This search goes through 11 crystals of space group Imm2 to find one with an entropy at 298 K of 32.5 J/(K·mol of atoms) within 0.5 J/(K·mol of atoms). Candidates are calculated one by one using PBEsol in VASP.

For every candidate, the mean atomic mass is known beforehand and listed here.

```
candidate	mean atomic mass (u)
SiC	20.05
SiGe	50.36
AlIn2As3	80.23
Al2InAs3	65.59
AlGaInSb3	96.13
Al2InSb3	89.01
Al2InP3	43.62
Ga2InP3	57.86
SiSn	73.40
In3AsP2	80.22
Ga3Sb2P	80.61
```

We can use a trend from earlier results here. For crystals of space group Imm2, those with a higher mean atomic mass mostly also have a higher entropy at 298 K.

First we calculate In3AsP2 and get 34.6 J/(K·mol of atoms). The value is above the target, so we go to a lower mean atomic mass. SiSn, with 73.40 u, gives 32.2 J/(K·mol of atoms). This is the one we were looking for, found after two runs.